### The biaxial strain in the (0001) plane at which YScB2O6 (R-3) attains a given minimum direct gap

The question is at which biaxial strain in the (0001) plane the minimum direct gap of YScB2O6 (R-3) reaches 4.45 eV, within 0.01 eV. Calculations with PBE in GPAW 26.7.0 provide the answer. Calculations are available only at 0, +1, +2 and +3 %, so the search is confined to these settings.

The value obtained at 0 %, the starting point, is 4.50 eV. With the first run placed at one end of the range of settings and its result too high, the remaining candidates all lay on one side, and the following run, at +1 %, gave 4.45 eV. That result falls within the tolerance, which brought the search to an end.